This page records a search among 11 films with (11-20) faces for a density of states near the Fermi level of 0.230 states/eV per atom (tolerance 0.030 states/eV per atom). Each candidate was calculated individually with PBEsol as implemented in GPAW 26.7.0. The following table lists the mean nearest-neighbour distance of each candidate, taken from earlier calculations.

```
candidate        crystal structure                     film  mean nearest-neighbour distance (Å)
Si3Ge3C2(11-20)               P3m1                    8.4 Å                                2.064
AlCu(11-20)                WC type                    9.7 Å                                2.486
Ge3C(11-20)                  P-6m2                    5.4 Å                                2.086
SiGeC(11-20)                  P3m1                    6.6 Å                                1.958
TiS(11-20)                 WC type                    9.7 Å                                2.417
CoCu(11-20)                   R-3m                    6.2 Å                                2.378
BaSi2(11-20)                     –  10 Å, Ba at the surface                                2.723
Li3GaIn(11-20)                 R3m                    6.8 Å                                2.726
TiP(11-20)                P6_3/mmc                    8.6 Å                                2.378
TaSiC2(11-20)               P6_3mc                    6.4 Å                                1.889
HfTaSi2(11-20)                R-3m                    7.3 Å                                2.526
```

The selection is guided by earlier results for films with (11-20) faces: in these, a larger mean nearest-neighbour distance mostly goes with a higher density of states near the Fermi level. The search begins with HfTaSi2(11-20), which gives 0.539 states/eV per atom. The value lies above the target. Ge3C(11-20), whose mean nearest-neighbour distance is smaller at 2.086 Å, is therefore calculated next and gives 0.275 states/eV per atom. The last two results define a straight line. It reaches the target at a mean nearest-neighbour distance of about 2.011 Å. Among those left, Si3Ge3C2(11-20) is closest, at 2.064 Å, and gives 0.272 states/eV per atom. To lower the result, a candidate with a smaller mean nearest-neighbour distance is needed. SiGeC(11-20), at 1.958 Å, gives 0.210 states/eV per atom. This crystal meets the target within the tolerance and is the one sought.